This entry seeks the biaxial strain in the (0001) plane at which Ti4Co7Si3Ge3 (R3m) has a mean nearest-neighbour distance of 2.345 Å. A deviation of 0.002 Å is accepted. The runs use PBEsol in VASP. Each run must use one of the settings -3, -2, -1 and 0 %.

A first calculation at 0 % yields 2.374 Å. It is known that stretching a crystal usually moves its atoms apart. The value reached so far is too high. The next run therefore uses -1 %. Its result is 2.363 Å. By a linear estimate, the target lies near -2.6 %. The next run uses -3 %, which is nearest. It gives 2.327 Å. The last two runs define a straight line. It meets the target at about -2.0 %. At -2 %, the nearest setting, the value is 2.345 Å. The tolerance is met. The search is complete after four runs.